The target is a maximum zone-centre phonon frequency without LO shift of 698.1 cm⁻¹ ± 4.0 cm⁻¹ for Sc2GaN3 (I4/mmm). The strain along [001] under uniaxial stress is varied and each setting is evaluated with PBEsol in VASP. Calculations are available only at the following settings: -3.6, -2.4, -1.2 and 0 %.

The search starts at 0 %, giving 647.3 cm⁻¹. An extreme setting was tried first. Its result was too low, which leaves only the settings on one side of it. Of these, −1.2 % is run next and gives 673.1 cm⁻¹.

The linear estimate is −2.4 %. The nearest setting, −2.4 %, is calculated next and gives 700.2 cm⁻¹. As this is within tolerance of the target value, no further runs are needed.